## Choosing the strain along [100] under uniaxial stress at which SiGeSn2O8 (Pmmm) attains a required transverse strain

We want the strain along [100] under uniaxial stress at which SiGeSn2O8 (Pmmm) has a transverse strain of −0.5 %, within 0.1 %. To find it, runs are made with rigid-ion Morse in LAMMPS. Only the settings -1.6, -0.8, +0.8 and +1.6 % are available for calculation.

The first run, at −0.8 %, gives 0.2 %.
As things stand the result is too high. We know that a crystal that is stretched in one direction usually shrinks across it, and this points towards +1.6 %. That setting gives −0.5 %.
Since this is close enough to −0.5 %, the search ends at this point.